# Screening the minimum direct gap of crystals of 5 elements

The candidates are 13 crystals of 5 elements, and the target is a minimum direct gap of 3.3 eV, within 0.1 eV. Calculations with PBE in VASP 6.6.1 treat them one at a time. For each candidate, the mean nearest-neighbour distance is known from earlier calculations and appears in the following table.

```
candidate	structure	mean nearest-neighbour distance (Å)
Y2AlGaIn2N6	Pm	2.23
K4Na4SiGe3As8	C2	2.77
NaLaZrHfO6	I-4	2.18
Zn3PbTe2SeS	Cm	2.54
NaLi3Ta2Nb2O12	Cm	1.91
Ca4TaNbAl2O12	I4/mmm	2.05
Sc8Al2GaInN12	P-1	2.19
Na2Ca6BiSbO12	R-3	2.17
Ba2SrHfTi2O9	Cmmm	2.16
CsKSnH6O6	R3	1.32
NaSrLaWO6	F-43m	2.20
Y4Sc2AlInN8	Pm	2.29
Cs2SnPbBr3Cl3	Pm	3.02
```

The choice is guided by earlier results for crystals of 5 elements: in these, a larger mean nearest-neighbour distance mostly comes with a smaller minimum direct gap. The search opens with Zn3PbTe2SeS, at 1.2 eV. This is too low, so a crystal with a smaller mean nearest-neighbour distance is next: NaLi3Ta2Nb2O12, with 1.91 Å. It gives 3.6 eV. From a linear estimate, the target should correspond to a mean nearest-neighbour distance of about 1.99 Å. Next is Ca4TaNbAl2O12, whose mean nearest-neighbour distance of 2.05 Å is nearest to that, giving 1.4 eV. After three runs, the search stops short of its aim. The accumulated results and the guiding rule place the mean nearest-neighbour distance of the wanted crystal between 1.91 Å and 2.05 Å. None of the remaining candidates lies in that interval, and the nearest value obtained was 3.6 eV, for NaLi3Ta2Nb2O12.